The target is a density of 5.78 g/cm³ for InAs (wurtzite), with a tolerance of 0.02 g/cm³. The biaxial strain in the (11-20) plane is varied between runs, each calculated with LDA in GPAW 26.7.0. At settings other than -2.4, -1.2, 0, +1.2 and +2.4 %, no runs could be done.

Starting at +2.4 %, one obtains 5.62 g/cm³. It is known that stretching a crystal usually lowers its density. With the current value too low, the search therefore moves to 0 %, where the result is 5.79 g/cm³. The value 5.79 g/cm³, obtained at 0 %, meets the target after two runs.